Matching a target minimum direct gap within a set of crystals that contain sulfur

Among 8 crystals that contain sulfur, we look for one whose minimum direct gap comes to 3.472 eV, with a tolerance of 0.100 eV. We compute the minimum direct gap candidate by candidate, using r2SCANh in VASP 6.6.1. We first relax all structures with r2SCAN and then carry out the calculations on them.

The table below lists the known mean atomic mass of each candidate.

```
candidate      structure  mean atomic mass (u)
TlSbS2              R-3m                    98
YTlS2               R-3m                    89
Sn2Sb2Te3S2           Cm                   103
TlBiS2              R-3m                   119
ZnS          zinc blende                    49
Ag3AsS4            I-42m                    66
Hg2SeS              P3m1                   128
TlAsS2              R-3m                    86
```

Earlier results show a trend for crystals that contain sulfur. When their mean atomic mass is higher, their minimum direct gap is mostly smaller, so I let this guide the choice.

For the first candidate, TlAsS2, we obtain 1.053 eV. To raise the result, we look for a crystal with a lower mean atomic mass. ZnS, at 49 u, gives 3.384 eV. The search stops here, after two runs, because this crystal meets the target closely enough.